One candidate at a time, PBEsol calculations in the unnamed code give the minimum optical phonon frequency of 11 crystals of space group R-3m until one reaches 142.83 cm⁻¹, within 4.00 cm⁻¹.

The bulk modulus of every candidate is known from earlier calculations and listed below.

| candidate | bulk modulus (GPa) |
|---|---|
| ScInTe2 | 38 |
| YHfN2 | 225 |
| NaCoO2 | 152 |
| Hf2Al3Ir | 162 |
| ScGaN2 | 218 |
| YScIn2N4 | 183 |
| Y4InAgHg2 | 72 |
| LuZrN2 | 229 |
| Zn3In2 | 51 |
| Zn2InN | 84 |
| V2GaC | 183 |

Earlier results for crystals of space group R-3m show that a higher bulk modulus mostly goes with a higher minimum optical phonon frequency. This guides the choice.

1. Starting with Hf2Al3Ir gives 89.77 cm⁻¹.
2. The last result is below the target, so the search moves to a higher bulk modulus. YHfN2, with 225 GPa, gives 141.50 cm⁻¹.

With this result, the crystal sought is identified.